**Locating the biaxial strain in the (0001) plane at which Ba3CaNb2O9 (P6_3/mmc) reaches a set minimum direct gap**

The aim is to find the biaxial strain in the (0001) plane at which Ba3CaNb2O9 (P6_3/mmc) has a minimum direct gap of 4.989 eV, to within 0.010 eV. Calculations use HSE06@PBE in GPAW 26.7.0. The crystal structures had been relaxed with r2SCAN before these calculations. Calculations can be done at -2, -1, 0, +1 and +2 % only, which sets the resolution of the answer.

Starting from 0 %, the calculation returns 5.059 eV.

The first value is too high, and one point gives no direction. The run at +2 % returns 4.906 eV.

A straight line through the last two runs reaches the target at about +0.9 %. The nearest available setting is +1 %, which gives 4.984 eV.

That meets the target of 4.989 eV within the tolerance. The search ends after three runs.

Below, the runs described above are listed in the sequence in which they were made.

| strain (%) | minimum direct gap (eV) |
|---|---|
| 0 | 5.059 |
| 2 | 4.906 |
| 1 | 4.984 |